The band gap of 8 crystals that contain indium is calculated one candidate after another with B3LYP in the unnamed plane-wave code, until one is within 0.030 eV of 1.465 eV. The geometries were taken from earlier relaxations with PBE+D3(BJ).

The mean atomic mass of each candidate is already known and is listed below.

| candidate | structure | mean atomic mass (u) |
|---|---|---|
| AlGa3In4Se6S2 | P3m1 | 77 |
| Ga2In2Se3S | P3m1 | 80 |
| AlGaIn2Se3S | P3m1 | 74 |
| Al3GaIn4Se6S2 | P3m1 | 72 |
| Al2GaIn9Te3Se9 | P31m | 94 |
| InCuCl4 | P2/m | 53 |
| InAuF4 | Cmmm | 65 |
| Al2In2Se3S | P3m1 | 69 |

The choice was guided by earlier results for crystals that contain indium, in which a higher mean atomic mass mostly comes with a smaller band gap.

For the first candidate, InCuCl4, the result is 2.348 eV.

The value exceeds the target. Next is Ga2In2Se3S, whose mean atomic mass is higher, at 80 u. The result is 1.468 eV.

The search ends here, as this crystal fits the target. In total, two runs were made.